Among 11 crystals that contain copper, a crystal with a maximum zone-centre phonon frequency without LO shift of 294.18 cm⁻¹ (tolerance 6.00 cm⁻¹) is sought. Each candidate is calculated separately with PBE in the unnamed code. The bulk modulus of each candidate, known from earlier calculations, is listed below.

```
candidate	structure	bulk modulus (GPa)
InCu2Sb	P-6m2	77.04
CuSnPF	P4/mmm	66.31
Cu3AuSn4	C2/m	76.70
CuSn4	Ccce	51.46
Na3CuI4	P-43m	14.39
CuAuSnBi	P3m1	72.62
In2CuAg4Au	Pmm2	88.56
CuAg3Sn4	P-3m1	64.02
AlNiCu2	F-43m	149.23
Cu6PtAs	Fm-3m	143.93
Na3CuBr4	P-43m	18.00
```

The choice is guided by earlier results for crystals that contain copper: in these, the maximum zone-centre phonon frequency without LO shift is mostly higher where the bulk modulus is higher. Starting with Cu3AuSn4, the calculation yields a maximum zone-centre phonon frequency without LO shift of 205.26 cm⁻¹. Below target. Selecting a higher bulk modulus: Cu6PtAs, bulk modulus 143.93 GPa, result 224.79 cm⁻¹. Since the value falls short of the target, the search moves to a higher bulk modulus. AlNiCu2, at 149.23 GPa, gives 296.86 cm⁻¹. The result agrees with the target of 294.18 cm⁻¹ within the tolerance. This crystal is therefore the one sought, found after three runs.